The aim is to find the share of Li replaced by Na at which the band gap of LiCuCl2 (P3m1) reaches 1.625 eV, to within 0.020 eV. The band gap is calculated with r2SCAN in VASP. All crystal structures were relaxed beforehand with PBE. Calculations are available only at the following settings: 0, 33.3, 66.7 and 100 %.

A first calculation at 100 % gives 1.309 eV.

The search proceeds to 33.3 % and obtains 1.620 eV. This follows from the first run, made at the edge of the range, having returned too low a value, which left only one side to explore.

This is within the tolerance, and the search ends after two runs.